### Searching crystals that contain oxygen for a target elastic constant C11

Among 11 crystals that contain oxygen, one with an elastic constant C11 of 261 GPa (tolerance 8 GPa) is wanted. Candidates are calculated singly with MACE-MPA-0 in MACE.

The table lists the formation energy of each candidate, taken from earlier calculations.

| candidate | structure | formation energy (eV/atom) |
|---|---|---|
| HfNbSn2O6 | Fm-3m | -2.266 |
| Li2Ta2PbO7 | I4/mmm | -2.594 |
| NaLiTa2O6 | R32 | -2.819 |
| MgTiO3 | cubic perovskite | -2.648 |
| BaLi2O2 | I4_1/amd | -2.005 |
| RbKNb2O6 | R3m | -2.561 |
| LuGaO3 | R3c | -2.875 |
| YTaSiGeO8 | I-4m2 | -2.807 |
| CsRbCl2O6 | R3m | -0.935 |
| Na2LaNdO4 | I-4m2 | -2.810 |
| Zn2Cd2GeSn3O12 | R3 | -1.614 |

Previous results for crystals that contain oxygen show formation energy and elastic constant C11 moving in opposite directions in most cases, with a higher formation energy usually paired with a lower elastic constant C11. This guides the selection.

We start with Na2LaNdO4. Its elastic constant C11 comes out as 162 GPa. The result is below the target. We move to a lower formation energy and try LuGaO3 (-2.875 eV/atom), which gives 285 GPa. Since the value is too high, we choose NaLiTa2O6, whose formation energy is higher at -2.819 eV/atom. The result is 264 GPa. The search therefore ends here, with this crystal as the one sought.